To establish the biaxial strain in the (0001) plane at which the mean nearest-neighbour distance of AlBO3 (R-3c) equaled 1.521 Å to within 0.002 Å, a series of vdW-DF-C09 calculations was run in SIESTA. Only the settings -3, -1.5, 0, +1.5 and +3 % were available for the calculations.

At -3 %, the initial run resulted in 1.479 Å.

The next step followed from the fact that stretching a crystal usually moves its atoms apart. Given that the value so far was too low, -1.5 % was evaluated and produced 1.489 Å.

Drawing a straight line through the last two points gave an estimate of about +3.3 %. The nearest available setting was +3 %, which gave 1.520 Å.

The target of 1.521 Å was thus met within the tolerance, and no further runs were made.

The following table records every run described above, in chronological order.

| strain (%) | mean nearest-neighbour distance (Å) |
|---|---|
| -3 | 1.479 |
| -1.5 | 1.489 |
| 3 | 1.520 |